# Selecting among germanium-doped crystals by maximum gap near the Fermi level

Among 13 germanium-doped crystals, the search looks for one with a maximum gap near the Fermi level of 1.67 eV, within 0.20 eV. Each candidate is calculated separately with GFN1-xTB in tblite 0.8.0. Earlier calculations give the distance to the site's neighbours of each candidate, listed below.

| candidate | crystal structure | defect | mean distance to neighbours (Å) |
|---|---|---|---|
| SiC7 | P-42m | Ge-doped, −1% biaxial strain in the (001) plane, cell of 32 atoms | 1.82 |
| GaB5As6 | Cm | Ge-doped, cell of 36 atoms | 2.07 |
| C | diamond | Ge-doped, cell of 54 atoms | 1.79 |
| B5As2P3 | Imm2 | Ge-doped, cell of 30 atoms | 2.06 |
| BAs | zinc blende | Ge-doped, cell of 32 atoms | 2.07 |
| Si3SnC4 | P3m1 | Ge-doped, cell of 32 atoms | 2.00 |
| Si | R-3m | Ge-doped, +1% biaxial strain in the (111) plane, cell of 32 atoms | 2.47 |
| Si4SnC5 | R3m | Ge-doped, cell of 30 atoms | 2.01 |
| Si5SnC6 | P31m | Ge-doped, cell of 36 atoms | 2.02 |
| B3AsP2 | Pmm2 | Ge-doped, cell of 24 atoms | 2.35 |
| SiN2 | Pa-3 | Ge-doped, cell of 24 atoms | 2.05 |
| BP | I-4m2 | Ge-doped, +1.5% biaxial strain in the (001) plane, cell of 32 atoms | 2.32 |
| Si5PbC6 | Cm | Ge-doped, cell of 24 atoms | 2.06 |

Earlier results for germanium-doped crystals show that those with a larger distance to the site's neighbours mostly have a smaller maximum gap near the Fermi level. The search uses this to choose the next candidate.

First calculated is Ge-doped Si3SnC4. Its maximum gap near the Fermi level comes out as 2.10 eV. The result lies above the target. Next is Ge-doped SiN2, whose distance to the site's neighbours of 2.05 Å is larger, and the calculation gives 3.55 eV. Contrary to the rule of thumb, Ge-doped SiN2 lies further from the target, which shows that distance to the site's neighbours alone does not decide. The search goes on. To lower the result, the search moves to a larger distance to the site's neighbours, choosing Ge-doped BP (2.32 Å). Its result is 1.11 eV. Since the value is below the target, a crystal with a smaller distance to the site's neighbours is chosen next. This is Ge-doped BAs, at 2.07 Å, and it gives 1.14 eV. To raise the result, the search moves to a smaller distance to the site's neighbours, choosing Ge-doped B5As2P3 (2.06 Å). Its result is 1.55 eV. The value meets the target 1.67 eV within the tolerance, so this crystal is the result of the search.